Question: which of 8 crystals that contain phosphorus has a density of 3.605 g/cm³, within 0.090 g/cm³? The density is calculated with GFN1-xTB in tblite, one candidate at a time.

Each candidate's mean atomic mass, known in advance, is given below.

```json
[
  {"candidate": "In6SbAs4P", "structure": "P3m1", "mean atomic mass (u)": 95.11},
  {"candidate": "Al2InAsP2", "structure": "P3m1", "mean atomic mass (u)": 50.94},
  {"candidate": "AlGaIn2P4", "structure": "Pm", "mean atomic mass (u)": 56.28},
  {"candidate": "In6SbAsP4", "structure": "C2", "mean atomic mass (u)": 84.12},
  {"candidate": "Ga3InSbP3", "structure": "R3m", "mean atomic mass (u)": 67.33},
  {"candidate": "Al4AsP3", "structure": "I2_12_12_1", "mean atomic mass (u)": 34.47},
  {"candidate": "Al4AsP3", "structure": "Cm", "mean atomic mass (u)": 34.47},
  {"candidate": "In3BP4", "structure": "R3m", "mean atomic mass (u)": 59.90}
]
```

In earlier results for crystals that contain phosphorus, mean atomic masses and densities mostly rise together. A higher mean atomic mass thus suggests a higher density.

Starting with Al4AsP3 (Cm), the calculation gives 2.671 g/cm³.

The result is below the target. A higher mean atomic mass is needed, so AlGaIn2P4 (56.28 u) comes next and gives 3.914 g/cm³.

By a straight line through the last two points, the target lies near a mean atomic mass of 50.86 u. Al2InAsP2, with 50.94 u, comes closest and gives 3.667 g/cm³.

The search is over: this is the crystal sought. Total: three runs.